The question is at which biaxial strain in the (010) plane the volume per atom of Y2O3 (P2_1/m) reaches 13.55 Å³, within 0.02 Å³. Calculations with r2SCAN in VASP are used to answer it. No settings other than -0.75, 0, +0.75 and +1.5 % can be run.

A first run at +1.5 % gives 14.01 Å³. The value so far is too high. It is known that stretching a crystal usually gives it more volume. The next run therefore uses +0.75 %, which gives 13.86 Å³. A straight line through the last two runs reaches the target at about -0.80 %. The nearest available setting is -0.75 %, which gives 13.56 Å³. This meets the target of 13.55 Å³ within the tolerance. Three runs were needed in total.

For reference, the runs are listed below. The order follows the sequence of the calculations.

```
strain (%)  volume per atom (Å³)
1.5                        14.01
0.75                       13.86
-0.75                      13.56
```